# Screening crystals that contain copper for a target maximum zone-centre phonon frequency without LO shift

Which of 16 crystals that contain copper has a maximum zone-centre phonon frequency without LO shift of 492.47 cm⁻¹, within 20.00 cm⁻¹? Candidates are calculated one at a time with PET-OMat-S in UPET 0.3.1.

The mean nearest-neighbour distance of every candidate is known from earlier calculations and is listed below.

```
candidate,structure,mean nearest-neighbour distance (Å)
Ni2Cu3AgSn2,R3m,2.607
InCuTe2,P-4m2,2.670
Ba2CrCuF8,Fmmm,2.080
Cu3Ag,Cu3Au type,2.660
TiVMnCu,P4mm,2.526
Al4CoCu3,P3m1,2.568
CoCu3,Cmmm,2.486
Al2Ni3Cu3,P-4m2,2.506
RbAlCuN2,P-4m2,2.188
NiCuSnBi,P3m1,2.592
CaV4CuO12,P-1,1.779
CaAlCuAs2,Pmmm,2.638
CsCuMoS4,F-43m,2.497
Al2NiCu4Ag,Pm,2.559
Mn2Al6Cu3Re,C2/m,2.581
TiAlCoCu,P4mm,2.521
```

In earlier results on crystals that contain copper, mean nearest-neighbour distances and maximum zone-centre phonon frequencies without LO shift mostly move in opposite directions, a larger mean nearest-neighbour distance going with a lower maximum zone-centre phonon frequency without LO shift. The search relies on this.

TiVMnCu comes first and gives 316.50 cm⁻¹.

This is too low, so the next candidate has a smaller mean nearest-neighbour distance: RbAlCuN2, with 2.188 Å. It gives 578.04 cm⁻¹.

Too high. A candidate with a larger mean nearest-neighbour distance is next, CsCuMoS4 (2.497 Å), which gives 502.70 cm⁻¹.

The search stops here, since this crystal matches 492.47 cm⁻¹.